Here is how I searched the 12 films that contain magnesium for one with an electron affinity of 3.254 eV, to within 0.080 eV. Each electron affinity was calculated separately with PBEsol in GPAW. The table below lists the band gap of each candidate, taken from earlier calculations.

```
candidate,crystal structure,film,band gap (eV)
MgSnAs2(11-20),R3m,8.6 Å,0.588
Mg10Zn3Sn2O15(100),–,"13 Å, Sn at the surface",0.907
MgTiNi2Bi2(11-20),R3m,4.3 Å,0.278
Sr2MgB2O6(100),C2/m,7.9 Å,3.396
MgSnO3(0001),R-3,18.8 Å,2.869
MgCdSe2(11-20),P3m1,8.5 Å,2.024
Mg2SeS(010),Pmmn,16.0 Å,1.935
MgS(110),rock salt,5.5 Å,0.759
MgTe(10-10),wurtzite,4.0 Å,2.877
MgS2(11-20),R-3m,9.8 Å,1.026
CaMgO2(10-10),R-3m,5.5 Å,2.237
Mg2ZnO3(10-10),P-3m1,5.2 Å,1.334
```

The choice was guided by earlier results for films that contain magnesium, where those with a larger band gap mostly have a smaller electron affinity.

To begin with I took MgCdSe2(11-20), which gave 4.012 eV. Since the result was above the target, I moved to MgTe(10-10), with a larger band gap of 2.877 eV, and got 2.970 eV. A straight line through the last two results puts the target at a band gap of about 2.645 eV. Of the crystals left, MgSnO3(0001) comes nearest, at 2.869 eV, and it gave 3.293 eV. This is therefore the crystal the search was meant to find, reached after three runs.